# Choice of pressure for a required volume per atom in Al5CoNi2Ru (Pmm2)

We need the pressure that brings the volume per atom of Al5CoNi2Ru (Pmm2) to 13.99 Å³, within 0.07 Å³. Runs are made with SevenNet-0 in SevenNet. Results can be obtained only for 0, 4, 8 and 16 GPa.

Run 1 at 0 GPa gives 14.80 Å³.

The last result was too high. The next step follows because pressure lowers the volume per atom. It is 8 GPa, which gives 13.98 Å³.

This falls within the tolerance, and the search is done.

By interpolation, the setting for exactly 13.99 Å³ is about 7.90 GPa.